Using SIESTA 5.4.2 with vdW-DF2, we search for the biaxial strain in the (010) plane that brings the minimum direct gap of YSc2Ga3N6 (C2) to 1.69 eV within 0.01 eV. Prior relaxation of the structures used PBEsol. Only the settings 0, +0.5, +1 and +1.5 % are admissible for the calculations.

We start at 0 % and obtain 1.72 eV. The opening run at the edge of the range produced a value that is too high. With one side excluded, the search continues at +0.5 %, which yields 1.68 eV. This value falls inside the tolerance, which concludes the search. Linear interpolation places exactly 1.69 eV at roughly +0.375 %.